Calculations with PBEsol in Quantum ESPRESSO are used, one candidate at a time, to find which of 12 crystals that contain palladium has a maximum zone-centre phonon frequency without LO shift of 260.8 cm⁻¹ to within 7.0 cm⁻¹.

For each candidate, the volume per atom is already known from earlier calculations and is given in the following table.

```
candidate     structure  volume per atom (Å³)
Al2Pd             P-62m                 14.95
AlPd              P2_13                 14.26
ScPd3        Cu3Au type                 15.34
TiPdSn     half-Heusler                 19.18
CdPd            WC type                 16.71
Pd2Si      antifluorite                 15.09
YInPd2          Heusler                 18.69
ScPdP      half-Heusler                 17.32
Ni3Pd        Cu3Au type                 11.54
Al2Pd      antifluorite                 17.00
Ga2Pd      antifluorite                 17.08
ScAlPd2         Heusler                 15.64
```

As earlier results for crystals that contain palladium show, those with a larger volume per atom tend to have a lower maximum zone-centre phonon frequency without LO shift, which serves as a guide in choosing candidates. First, Pd2Si is calculated, giving a maximum zone-centre phonon frequency without LO shift of 326.6 cm⁻¹. The result is too high, so the next candidate should have a larger volume per atom: ScPdP, at 17.32 Å³, which gives 265.6 cm⁻¹. Since the result is close enough to the target of 260.8 cm⁻¹, this is the crystal sought, found after two runs.